### A search over crystals of space group C2/m that contain fluorine for a chosen density

Which of 9 crystals of space group C2/m that contain fluorine has a density of 5.01 g/cm³, give or take 0.04 g/cm³? To answer this, we calculate the density of one candidate after another, using PBE in GPAW.

To guide the choice, the table below lists the mean atomic mass of each candidate, which is already known.

```
candidate	mean atomic mass (u)
Cs4TlF5	83
BaSrCa4F12	34
Cs4RbF5	71
AlGaFe2F10	28
Mg3ZnF8	24
K2AgF4	37
Mg3HgF8	35
Mg3CdF8	28
Cs4AgF5	73
```

We can guide the search with a trend seen in earlier results for crystals of space group C2/m that contain fluorine: where the mean atomic mass is higher, the density is mostly higher as well.

The calculation for BaSrCa4F12, our first candidate, yields 3.65 g/cm³. That falls short of the target, so we move to Cs4TlF5, which has a higher mean atomic mass of 83 u. The calculation gives 5.03 g/cm³. This matches the target of 5.01 g/cm³, so the search stops after two runs.